### Finding a crystal with a given band gap among crystals that contain nitrogen

Which of 8 crystals that contain nitrogen has a band gap of 3.3 eV, within 0.1 eV? We calculate the band gap for one candidate at a time, with PW91 in GPAW 26.7.0.

Earlier calculations give the mean nearest-neighbour distance of each candidate. The table lists them.

```
candidate    structure  mean nearest-neighbour distance (Å)
Zr2CN            P-3m1                                2.320
ZrTiN2           P-6m2                                2.197
Si3N4            I-43d                                1.759
Sc2AlInN4         P3m1                                2.036
ScInN2            R-3m                                2.281
ScGaN2          P4/mmm                                2.202
AlN        zinc blende                                1.908
InN          rock salt                                2.348
```

Earlier data on crystals that contain nitrogen show a trend. Those with a larger mean nearest-neighbour distance mostly have a smaller band gap. We let this trend guide the search. First we calculate ScInN2. We get 1.9 eV. Below the target. Next comes ZrTiN2, with a smaller mean nearest-neighbour distance of 2.197 Å. It gives 0.0 eV. ZrTiN2 breaks the rule of thumb. Its result moves away from the target. The mean nearest-neighbour distance alone does not decide. We continue. We need a higher value, so we move to a smaller mean nearest-neighbour distance. Si3N4 has 1.759 Å and gives 4.1 eV. A straight line through the last two results puts the target at a mean nearest-neighbour distance of about 1.844 Å. AlN comes nearest among those left, with 1.908 Å. It gives 3.3 eV. That matches the target of 3.3 eV, and we stop here after four runs.